## Biaxial strain in the (110) plane as a control parameter for the mean nearest-neighbour distance of Sn (diamond)

The aim here is to find the biaxial strain in the (110) plane at which the mean nearest-neighbour distance of Sn (diamond) equals 2.8385 Å to within 0.0010 Å. The calculations use PBEsol as implemented in Quantum ESPRESSO 7.5. Calculations are available only at -0.8, 0, +0.8 and +1.6 %.

The first run, at 0 %, gives 2.8326 Å. So far the value is too low. It is known that stretching a crystal usually moves its atoms apart. The next run accordingly used +1.6 % and obtained 2.8453 Å. From a linear estimate through the last two points, the target lies at about +0.74 %. The next run therefore uses +0.8 % and gives 2.8388 Å. With this result inside the tolerance, the search is complete.